A target band gap among crystals that contain bismuth

We have 9 crystals that contain bismuth and want the one whose band gap is 2.226 eV, within 0.100 eV. Each candidate gets its own PBEsol calculation in VASP 6.6.1, one after another. Each candidate's mean nearest-neighbour distance is already known from earlier calculations, and the table below lists them:

| candidate | structure | mean nearest-neighbour distance (Å) |
|---|---|---|
| CaReBiSb | I4/mmm | 2.93 |
| In6Au2Bi | P-3m1 | 2.87 |
| Al2Ga2Bi2O9 | Pbam | 1.90 |
| CaCuBi | P6_3mc | 2.82 |
| Cu4BiAsP2S4 | Pm | 2.24 |
| TaVBi2O8 | I-4m2 | 1.88 |
| BaBiClO2 | Cmcm | 2.50 |
| LiPd2Bi | Pm-3m | 2.67 |
| K2CuBiI6 | Fm-3m | 3.06 |

Earlier results for crystals that contain bismuth show that a larger mean nearest-neighbour distance mostly goes with a smaller band gap, and we use that to pick the next candidate.

The first candidate is CaReBiSb, with a band gap of 0.000 eV. We're below the target, so we pick Cu4BiAsP2S4, whose mean nearest-neighbour distance of 2.24 Å is smaller. That gives 0.000 eV. Since that is too low, TaVBi2O8, with a smaller mean nearest-neighbour distance of 1.88 Å, is next. Result: 2.689 eV. The linear estimate from the last two results is a mean nearest-neighbour distance of about 1.94 Å. Of those left, Al2Ga2Bi2O9 is nearest, with 1.90 Å, and it comes out at 2.639 eV. So here is where the search ends up. Going by the results so far and the rule we used to steer it, the crystal we want should have its mean nearest-neighbour distance somewhere between 1.90 Å and 2.24 Å, but none of the untried candidates falls in that window. After four runs, the closest we got was the value of Al2Ga2Bi2O9, at 2.639 eV.